The density of Y2O3 (P2_1/m) depends on the biaxial strain in the (010) plane. Using LDA in CP2K 2026.2, we search for the setting that brings it to 5.817 g/cm³, within 0.009 g/cm³. Each run must use one of the following settings: -0.75, 0, +0.75 and +1.5 %.

At 0 %, the calculation yields 5.756 g/cm³. It is known that stretching a crystal usually lowers its density. With the present value too low, the search therefore continues with -0.75 %, and the result is 5.816 g/cm³. This agrees with the target of 5.817 g/cm³ within the tolerance, which concludes the search after two runs.